Which pressure brings the band gap of BeCdNCl (P3m1) to 1.568 eV, give or take 0.009 eV? The answer comes from HSE06@PBE calculations in GPAW. The geometries come from an earlier relaxation with PBEsol. The data set covers 0, 5, 10 and 20 GPa and no intermediate settings.

The first run, at 0 GPa, gives 1.512 eV.

With the first run at an extreme setting and a result below the target, there is no room to go further out. The search continues with 5 GPa and obtains 1.571 eV. That result is close enough to 1.568 eV, and the search stops after two runs.